The share of Te replaced by Se is sought at which ZnBe2CdTe4 (Cm) has a density of 5.296 g/cm³ within 0.020 g/cm³. Each run is a PBEsol calculation in the unnamed plane-wave code. The choice of setting is restricted to 0, 25, 50, 75 and 100 %.

The search begins at 100 %, giving 5.150 g/cm³. The first run used an extreme setting and gave a value that is too low, which leaves settings on one side only. The next is 75 %, giving 5.290 g/cm³. This meets the target within the tolerance, and no further runs are needed.